We want the biaxial strain in the (001) plane at which Zr2HfNbO8 (P-4m2) has a volume per atom of 11.04 Å³, within 0.03 Å³. To find it, runs are made with PBE in Quantum ESPRESSO. Runs are possible at -1.5, -0.75, 0, +0.75 and +1.5 % and at no other settings.

A first calculation at 0 % yields 11.28 Å³. As things stand the result is too high. We know that stretching a crystal usually gives it more volume, and this points towards −0.75 %. That setting gives 11.15 Å³. The last two points, joined by a straight line, reach the target at about −1.38 %. The closest available setting, −1.5 %, gives 11.03 Å³. The value lies inside the tolerance, so the search finishes with three runs.